## Pressure as a control on the lattice parameter a of NaCl (rock salt)

At which pressure does the lattice parameter a of NaCl (rock salt) come to 5.525 Å, within 0.010 Å? We answer this with SCAN calculations in GPAW 26.7.0. Runs are available at 0, 1, 2, 3 and 4 GPa and at no other setting.

The first run, at 0 GPa, gives 5.579 Å. With the value too high, the study turns to the side that the physics favours, because pressure usually shortens the lattice parameters. It runs 2 GPa and obtains 5.472 Å.

From the last two runs, a linear estimate puts the target at about 1.0 GPa. The run at 1 GPa, the nearest available setting, returns 5.522 Å. With this the search reaches 5.525 Å within the tolerance and stops.